Calculations with LDA in SIESTA 5.4.2 were used to determine the biaxial strain in the (100) plane at which the maximum atomic spin moment of BaMn2Bi2 (I4/mmm) reaches 3.73 μB, within 0.01 μB. The geometries were taken from an earlier relaxation with PBEsol. No settings other than 0, +1.2, +2.4 and +3.6 % were considered in the calculations.

First, a run at 0 % is performed, giving 3.67 μB. The extreme setting used first gave too low a value. Consequently, only the settings on one side were left to be tried, and the run with +1.2 % followed, yielding 3.70 μB. The last two runs, joined by a straight line, place the target at about +2.4 %. At +2.4 %, the nearest setting available, 3.73 μB is obtained. This meets the target: at +2.4 %, 3.73 μB is obtained. In total, three runs were made.

The following table lists every run described above, in the order of execution.

\begin{tabular}{lr}
\hline
strain (\%) & max. spin moment of an atom (μB) \\
\hline
0 & 3.67 \\
1.2 & 3.70 \\
2.4 & 3.73 \\
\hline
\end{tabular}